Question: which of 10 point defects in crystals that contain titanium reaches a defect formation energy of 1.096 eV, within 0.200 eV? I answer it one calculation at a time, with PBEsol in the unnamed plane-wave code.

From previous calculations, the candidates have the following outward shifts of the neighbours:

| candidate | crystal structure | defect | mean outward shift of neighbours (Å) |
|---|---|---|---|
| ZrTiNbN3 | Imm2 | Zr-on-Nb antisite, cell of 30 atoms | 0.010 |
| TiCdNi | P-62m | Ni vacancy (next to 3 Cd, 2 Ni and 6 Ti), cell of 26 atoms | 0.045 |
| Ti3SiC2 | P6_3/mmc | C-on-Si antisite, cell of 48 atoms | -0.049 |
| HfTiSe4 | Pc | Hf vacancy, cell of 23 atoms | 0.060 |
| TiO2 | P4_2/mnm | Ti vacancy, −1% biaxial strain in the (001) plane, cell of 47 atoms | 0.169 |
| TiSiC2 | P6_3mc | Si-on-C antisite (next to 3 Si and 1 Ti), cell of 32 atoms | 0.282 |
| TiMo8 | I4/mmm | Ti-on-Mo antisite (next to 6 Mo and 2 Ti), cell of 27 atoms | 0.017 |
| TiVSi2Ge2 | F222 | Ge vacancy, cell of 35 atoms | -0.077 |
| TiPBr | – | P-on-Ti antisite, sheet, cell of 36 atoms | 0.059 |
| Ti3NbCN3 | R3m | Ti vacancy (site 3 of 3), cell of 31 atoms | 0.079 |

For point defects in crystals that contain titanium, I know from earlier results that the defect formation energy is mostly higher when the outward shift of the neighbours is larger. I pick candidates accordingly.

The first calculation, for the Ti-on-Mo antisite in TiMo8, gives -0.396 eV. Below target. The next choice is the Ti vacancy in Ti3NbCN3, with a larger outward shift of the neighbours of 0.079 Å, giving 4.193 eV. The last two results, joined by a straight line, point to an outward shift of the neighbours of about 0.037 Å. I pick the Ni vacancy in TiCdNi, at 0.045 Å, and get 1.907 eV. I made three runs in total and found nothing. Judging by those results and the search rule, the wanted outward shift of the neighbours lies between 0.017 Å and 0.045 Å. I have no untried candidate there. The closest I got was 1.907 eV, for the Ni vacancy in TiCdNi.